### Choice of biaxial strain in the (010) plane for a target mean nearest-neighbour distance in Zn3Ag3Sn2 (Pm)

The biaxial strain in the (010) plane at which the mean nearest-neighbour distance of Zn3Ag3Sn2 (Pm) equals 2.7858 Å, to within 0.0005 Å, is found by calculations in MACE with MACE-MPA-0. Runs can be carried out at -0.5, 0, +0.5 and +1 % and at no other setting.

At −0.5 %, the first run yields 2.7759 Å. With the value too low, the next setting is chosen on the side indicated by physics: stretching a crystal usually moves its atoms apart. This gives 0 %, with the result 2.7799 Å.

Since the last step fell short, +0.5 % is tried next. The result is 2.7818 Å. Right direction, too short a step. The next run, at +1 %, gives 2.7856 Å. This meets the target 2.7858 Å within the tolerance. The search ends, having taken four runs.